Matching a required density within a set of crystals that contain oxygen

Among 12 crystals that contain oxygen, a crystal with a density of 5.9 g/cm³ (tolerance 0.3 g/cm³) was sought. Each candidate was calculated in turn with MACE-MPA-0+D3(BJ) in MACE. The table below gives the known mean atomic mass for every candidate.

| candidate | structure | mean atomic mass (u) |
|---|---|---|
| NaLiCO3 | C2/m | 15.0 |
| ScAlO3 | R-3c | 24.0 |
| HfSnPb2O6 | Pmm2 | 80.8 |
| ZnWO4 | F-43m | 52.2 |
| Mg3TeO6 | R-3 | 29.7 |
| Li8SiO6 | P6_3cm | 12.0 |
| LuScO3 | I4/mcm | 53.6 |
| TiO2 | P6_422 | 26.6 |
| Ba2SnPbO6 | Fm-3m | 69.7 |
| SrMnSO6 | P312 | 30.1 |
| ZrAl2PbO6 | Imm2 | 44.8 |
| HfO2 | rutile | 70.2 |

Earlier results for crystals that contain oxygen showed that those with a higher mean atomic mass mostly had a higher density. This trend was used to choose the next candidate. The initial candidate, HfO2, yielded a density of 9.3 g/cm³. To bring the value down, a lower mean atomic mass was needed. ZrAl2PbO6, at 44.8 u, was calculated and returned 6.9 g/cm³. By linear estimate, the target corresponded to a mean atomic mass of about 34.2 u. SrMnSO6 was the closest remaining match at 30.1 u and gave 4.2 g/cm³. The search ended without a match. Based on the results so far and the rule that guided the search, the wanted crystal was expected to have a mean atomic mass between 30.1 u and 44.8 u, but none of the untried candidates fell in that range. The closest result was that of ZrAl2PbO6, at 6.9 g/cm³.